We search 10 crystals that contain oxygen for a minimum direct gap of 2.56 eV, within 0.10 eV. Candidates are calculated one by one with revPBE in VASP 6.6.1. All crystal structures had been relaxed with PBE before these calculations.

The mean atomic mass of every candidate is known in advance. It is listed below.

```
candidate               mean atomic mass (u)
AlGaWO6 (P-42_1m)                       41.8
Al2O3 (R-3c)                            20.4
Ba2NaLaTi4O12 (P4/mmm)                  41.0
YSc3O6 (R3)                             32.0
GaBiO3 (R-3c)                           65.3
Ba2TiPbO6 (P4/mmm)                      62.6
RbBiO2 (C2/c)                           81.6
La4N2O3 (P-6m2)                         70.2
LaMg2TaO6 (C2/m)                        46.4
Zr3HfO8 (Pmm2)                          48.3
```

Earlier results on crystals that contain oxygen show mean atomic mass and minimum direct gap moving in opposite directions in most cases. So a higher mean atomic mass points to a smaller minimum direct gap.

First comes Zr3HfO8, with a result of 4.25 eV.

The result exceeds the target, so a higher mean atomic mass is needed. GaBiO3 has 65.3 u and gives 2.52 eV.

So this crystal is the one. The search took two runs.